## Crystals that contain hafnium screened for a target band gap

Among 11 crystals that contain hafnium, which one has a band gap of 2.4 eV, within 0.1 eV? To answer this, we calculate the band gap with revTPSS in VASP, one candidate after another. Each structure had first been relaxed with a different method, LDA. For every candidate, the mean atomic mass is already known. The table lists it.

| candidate | structure | mean atomic mass (u) |
|---|---|---|
| Hf2Al3Au | R-3m | 105.8 |
| Hf3Si3N8 | R3 | 52.3 |
| HfTiO4 | Pmc2_1 | 48.4 |
| Hf3TiO8 | Pmm2 | 59.3 |
| HfTiPb2O6 | P4/mmm | 73.7 |
| ZrHfSiGe | Pmm2 | 92.6 |
| HfTa2NbSi4 | Pmm2 | 93.2 |
| HfSi3O8 | P3m1 | 32.6 |
| Hf2SiN4 | Pm | 63.0 |
| HfTiTa2Si4 | Pmm2 | 87.6 |
| ZrHfTa2Si4 | Pmm2 | 93.0 |

Among crystals that contain hafnium, a higher mean atomic mass mostly goes with a smaller band gap. We use this to guide the search.

1. The first candidate is HfTiPb2O6. Its band gap comes out as 1.7 eV.
2. The value is too low. A lower mean atomic mass is called for, so Hf2SiN4 comes next (63.0 u). The result is 2.3 eV.

With this result the target is met. The search ends here.